**Searching films that contain gallium for one with a wanted ionisation energy**

I looked for a crystal with an ionisation energy of 5.45 eV, within 0.05 eV, among 9 films that contain gallium, working through them one at a time with PBE+D3(BJ) in VASP 6.6.1. The geometries come from an earlier relaxation with PBE, not from these calculations.

Each candidate's band gap was already available from earlier calculations, and the table below lists them.

```
candidate,crystal structure,film,band gap (eV)
AlGa2P3(010),Imm2,17.5 Å,1.135
GaInSb2(11-20),R3m,11.4 Å,0.456
Al2GaAs3(100),Imm2,6.1 Å,0.347
CsGaS2(001),C2/c,8.3 Å,2.582
GaN(10-10),wurtzite,8.4 Å,1.482
AlGaPN(11-20),R3m,8.7 Å,0.269
Al2GaInP4(010),Cm,9.9 Å,1.125
Ga2InBiAs2(11-20),P3m1,8.6 Å,0.532
GaAlN2(010),Cm,7.9 Å,2.071
```

For films that contain gallium, earlier results show the band gap and ionisation energy mostly rise together: where the band gap is larger, the ionisation energy is mostly higher as well. That guided the choice.

For GaN(10-10), the first one I calculated, the result was 5.66 eV.

This was too high, which called for a smaller band gap. I chose Al2GaInP4(010) at 1.125 eV, and the result was 5.50 eV.

That makes this crystal the one being looked for, and the search stops here.